This section finds, by PBEsol calculations in VASP, the share of Zr replaced by Hf at which the density of Zr3Si3N8 (R3) comes within 0.10 g/cm³ of 5.73 g/cm³. Calculations are available only at 0, 33.3, 66.7 and 100 %.

Run 1: 0 %, result 4.78 g/cm³.
Run 1 was placed at a boundary setting and returned a value below the target. All remaining candidates lie on one side of it. The next run, at 66.7 %, returned 6.63 g/cm³.
By a linear estimate from the two latest runs, the target lies at about 34 %. The run is made at 33.3 %, the nearest possible setting, and gives 5.70 g/cm³.
This is within the tolerance of the target, and the search ends.